Problem: which of the 8 crystals of space group P2/m that contain carbon has a mean nearest-neighbour distance of 2.223 Å, to within 0.009 Å? The mean nearest-neighbour distance is calculated with r2SCAN in the unnamed plane-wave code, one candidate at a time.

Each candidate's mean atomic mass is already available and is listed here.

```json
[
  {"candidate": "VMoC", "mean atomic mass (u)": 53.0},
  {"candidate": "TaNb2C3", "mean atomic mass (u)": 67.1},
  {"candidate": "SrNb2C2", "mean atomic mass (u)": 59.5},
  {"candidate": "TiTaNb2C4", "mean atomic mass (u)": 57.8},
  {"candidate": "HfNbCN", "mean atomic mass (u)": 74.4},
  {"candidate": "ZrTa2C3", "mean atomic mass (u)": 81.5},
  {"candidate": "MgZnC2N4", "mean atomic mass (u)": 21.2},
  {"candidate": "Ge3C", "mean atomic mass (u)": 57.5}
]
```

Earlier results suggest that, for crystals of space group P2/m that contain carbon, a higher mean atomic mass usually comes with a larger mean nearest-neighbour distance, so we choose accordingly. First, ZrTa2C3: 2.250 Å. Too high. We therefore take HfNbCN, whose mean atomic mass is lower (74.4 u), and obtain 2.244 Å. Linearly, the target corresponds to a mean atomic mass of about 49.5 u. Among the remaining crystals, VMoC, with 53.0 u, is nearest. It gives 2.055 Å. A linear estimate from the last two results gives a mean atomic mass of roughly 72.0 u. The closest remaining candidate is TaNb2C3, at 67.1 u, which gives 2.230 Å. That matches the target within the tolerance, and the search is complete after four runs.